The question for AlGaO3 (R32) is at which strain along [0001] under uniaxial stress its band gap reaches 3.69 eV, within 0.01 eV. I am answering it with PBE calculations in VASP. I can only run calculations at the following settings: 0, +1.2, +2.4 and +3.6 %.

My first calculation was at +1.2 %. The result is 3.67 eV. The value is below the target, and with a single point I cannot tell which way to move. I tried 0 % next and got 3.73 eV. The search stops here without success. Between the neighbouring settings 0 % and +1.2 %, the result passes the target of 3.69 eV, but neither of them comes within the tolerance. Of the two, +1.2 % is closer, giving 3.67 eV. Linear interpolation between their results puts the target at about +0.8 %.